We want the minimum direct gap of ScAlN2 (P-4m2) to be 4.040 eV, within 0.006 eV. The question is which biaxial strain in the (001) plane gives this. Calculations with HSE03 in VASP 6.6.1 answer it. The crystal structures were relaxed beforehand with PBEsol. Calculations are available only at -1, 0, +1 and +2 %.

At 0 %, the first calculation gives 3.999 eV.

The value falls short of the target. A second point is needed to see the trend. At +2 % we get 3.916 eV.

Fit a straight line to the last two points. The target falls at about -1.0 %. So the next run is at -1 %. It gives 4.036 eV.

The result lies within the tolerance. We are done after three runs.